In this exercise we ask at which biaxial strain in the (001) plane the mean nearest-neighbour distance of SiGe5 (Imm2) reaches 2.4517 Å, within 0.0006 Å. We answer the question with SevenNet-0 calculations in SevenNet 0.13.0. Keep in mind that runs are available only at -0.5, 0, +0.5 and +1 %, so the answer has to be one of these values.

As a starting point we take 0 %, and the result is 2.4438 Å. Our current result is too low, and we know that stretching a crystal usually moves its atoms apart. This tells us which side of the range to search, and the next run, with +1 %, gives 2.4514 Å. This meets the target of 2.4517 Å within the tolerance, and the search is complete.